A crystal is sought among 11 crystals of space group Amm2 that contain germanium whose longitudinal speed of sound lies within 0.20 km/s of 6.29 km/s. The candidates are calculated in turn with MACE-MPA-0, run in MACE 0.3.16.

Values of volume per atom, known from earlier calculations, are as follows for each candidate.

```json
[
  {"candidate": "PdPt5Ge3", "volume per atom (Å³)": 15.725},
  {"candidate": "ZrHfCo4Si2Ge2", "volume per atom (Å³)": 14.052},
  {"candidate": "Cu4Hg2GeSnSe8", "volume per atom (Å³)": 24.820},
  {"candidate": "PtIr3Si2Ge2", "volume per atom (Å³)": 14.526},
  {"candidate": "NbWSi2Ge2", "volume per atom (Å³)": 14.883},
  {"candidate": "NbWSi3Ge", "volume per atom (Å³)": 14.307},
  {"candidate": "Ta2Mo2Si5Ge3", "volume per atom (Å³)": 14.571},
  {"candidate": "Cu4Hg2GeSnTe8", "volume per atom (Å³)": 30.619},
  {"candidate": "CdAu2GeTe4", "volume per atom (Å³)": 33.328},
  {"candidate": "NiPtGe", "volume per atom (Å³)": 14.110},
  {"candidate": "VWSi3Ge", "volume per atom (Å³)": 13.563}
]
```

For crystals of space group Amm2 that contain germanium, earlier results suggest that a larger volume per atom usually comes with a lower longitudinal speed of sound, so the choice follows that trend.

The search begins with Ta2Mo2Si5Ge3, and the result is 6.60 km/s. A candidate with a larger volume per atom should bring the value down. The next one is PdPt5Ge3, whose volume per atom is 15.725 Å³, and it gives 3.88 km/s. The last value is too low. Choosing a smaller volume per atom leads to NbWSi2Ge2, with a volume per atom of 14.883 Å³, which gives 6.38 km/s. The search ends here after three runs: this crystal meets the target.